**Choosing the shear strain between [001] and [100] to tune the band gap of BaSrZr2O6 (P4/mmm)**

Question: which shear strain between [001] and [100] gives BaSrZr2O6 (P4/mmm) a band gap of 3.028 eV, to within 0.020 eV? Runs with CP2K 2026.2 at the PBE level settle it. Structures were relaxed beforehand with PBEsol. Runs are available only at 0, +2.25, +4.5 and +6.75 %.

At 0 %, the starting value is 3.224 eV.

Since the first run was already at an end of the range and came out too high, all remaining settings lie on one side. +4.5 % is next and gives 3.039 eV. The result is within tolerance, which ends the search after two runs.